Worked example: a target shear modulus among crystals that contain nickel

Which of these 12 crystals that contain nickel reaches a shear modulus of 28 GPa, within 2 GPa? Candidates are calculated singly with SevenNet-0 in SevenNet.

Start from volume per atom, known for each candidate from earlier calculations.

| candidate | structure | volume per atom (Å³) |
|---|---|---|
| Co4Ni | Immm | 10.87 |
| Al5Ni3CuIr | P4mm | 12.76 |
| InNi2Sb | P-6m2 | 17.40 |
| NiCu2Sn | P2_1/m | 13.76 |
| Ni3SnPbS2 | R-3m | 17.36 |
| FeCoNiPt | Pmmm | 12.39 |
| InNiCuSb | P2_1 | 17.78 |
| CoNi2IrSi8 | Cm | 13.82 |
| CoNi2Pt | P2/m | 12.26 |
| NiCu2Rh2 | Immm | 12.75 |
| Ni2AuPtSi4 | Pm | 14.26 |
| YNiSb | half-Heusler | 21.48 |

Guide: in earlier results for crystals that contain nickel, the shear modulus is mostly lower where the volume per atom is larger. We start with NiCu2Rh2: 55 GPa. Too high, so the next pick has a larger volume per atom: Ni3SnPbS2, 17.36 Å³, giving 21 GPa. To bring the value up, we choose a smaller volume per atom. Ni2AuPtSi4 has 14.26 Å³ and gives 23 GPa. Since the value is too low, NiCu2Sn follows, its volume per atom being smaller at 13.76 Å³. It yields 20 GPa. The value for NiCu2Sn is further off than before, against the rule of thumb. Volume per atom is not all that matters, and the search continues. Since the value is too low, Al5Ni3CuIr follows, its volume per atom being smaller at 12.76 Å³. It yields 28 GPa. Its value matches 28 GPa within the tolerance, so this is the crystal looked for.